# Finding the strain along [0001] under uniaxial stress for a set volume per atom in Ca2Sc2As2C (P-6m2)

This entry finds the strain along [0001] under uniaxial stress at which the volume per atom of Ca2Sc2As2C (P-6m2) reaches 23.67 Å³, within 0.03 Å³. Calculations with r2SCAN in VASP supply each value. Runs are possible at 0, +1.2, +2.4 and +3.6 % only.

At 0 %, the first calculation gives 23.35 Å³. The current value is too low. It is known that stretching a crystal usually gives it more volume. This points the search to +1.2 %, and the run there gives 23.52 Å³. A linear estimate from the last two runs puts the target near +2.3 %. The run at +2.4 %, the closest setting available, gives 23.69 Å³. This lies within the tolerance, so the search stops here.